For NbSeS (R3m), the mean nearest-neighbour distance depends on the biaxial strain in the (0001) plane. The search seeks a mean nearest-neighbour distance of 2.518 Å, within 0.001 Å. The calculations use VASP 6.6.1 with PBE+D3(BJ). Calculations are available only at -1.6, -0.8, 0, +0.8 and +1.6 %.

At +0.8 %, the first result is 2.512 Å. The result so far was too low. Since stretching a crystal usually moves its atoms apart, the next run used +1.6 %. It gave 2.518 Å. This is close enough to the target. The search took two runs in all.